# Which pressure gives Cu3SbP (P-6m2) the desired density

The goal is a density of 6.79 g/cm³ for Cu3SbP (P-6m2), within 0.04 g/cm³. We vary the pressure and calculate with PBEsol in VASP. Calculations are available only at 0, 5, 10 and 15 GPa.

We start at 5 GPa. This gives 6.54 g/cm³. The value so far is too low. Since pressure raises the density, the next run uses 15 GPa. It gives 7.06 g/cm³.

The last two runs suggest, by a straight line, about 9.8 GPa. The closest setting we can use is 10 GPa. It yields 6.81 g/cm³. It matches the target of 6.79 g/cm³ within the tolerance. No further runs are needed.